**Finding a target elastic constant C13 among crystals of four elements**

This search covers 12 crystals of four elements. The target is an elastic constant C13 of 124.2 GPa, within 4.0 GPa. We run r2SCAN in VASP 6.6.1 for one candidate at a time.

The table below shows the formation energy for each candidate. These values come from earlier calculations.

```
candidate   structure  formation energy (eV/atom)
Cd4TeSe2S       P-42m                     -0.6959
Ga4SbAs2P       P-42m                     -0.3734
AlInB2N4        P-4m2                     -0.6174
BaZr2PbO6      P4/mmm                     -3.1814
In2BAsP2        I-4m2                     -0.0112
CuAgBi2O4       P-6m2                     -0.8555
In2CuBiSe2      I-4m2                     -0.3252
Y2CuAgO4        P-6m2                     -2.5890
AlInSbP          P3m1                     -0.3347
AlInSbAs         P3m1                     -0.3112
Al4SbAs2P       P-42m                     -0.5212
LaNbSi2O8       I-4m2                     -3.0690
```

Which candidate comes next? For crystals of four elements, earlier results help. A higher formation energy there mostly means a lower elastic constant C13.

The search begins with AlInSbP, which gives 29.5 GPa. The result is too low, so we go to a lower formation energy. The next candidate is LaNbSi2O8 (formation energy -3.0690 eV/atom). We get 126.1 GPa. This is the crystal we were looking for.